Controlling the electron affinity of Zn3HgS4 (Cm) with the thickness of a film with (010) faces: a worked exercise

Problem: at which thickness of a film with (010) faces does the electron affinity of Zn3HgS4 (Cm) reach 3.615 eV, within 0.020 eV? We answer this with calculations using PBEsol in GPAW. The calculations are limited to the settings 3.9, 5.8, 7.7 and 9.6 Å.

We begin at 5.8 Å. The result is 3.916 eV. The value exceeds the target. We do not yet know the direction of change, so a second run is made at 7.7 Å. The result is 4.054 eV. We moved away from the target. The next setting, 3.9 Å, lies on the other side. There we get 3.628 eV. The tolerance is met. The search took three runs.